At what biaxial strain in the (010) plane is the mean nearest-neighbour distance of TaW3Se8 (Pmm2) equal to 2.5331 Å, within 0.0010 Å? We answer with r2SCAN+D3(BJ) runs in VASP 6.6.1. Runs are possible only at -1.6, -0.8, 0, +0.8 and +1.6 %.

At 0 %, the first run gives 2.5388 Å.

With the value too high and given that stretching a crystal usually moves its atoms apart, the search moves to −0.8 %. Result: 2.5335 Å.

This is within the tolerance, and the search stops here, after two runs.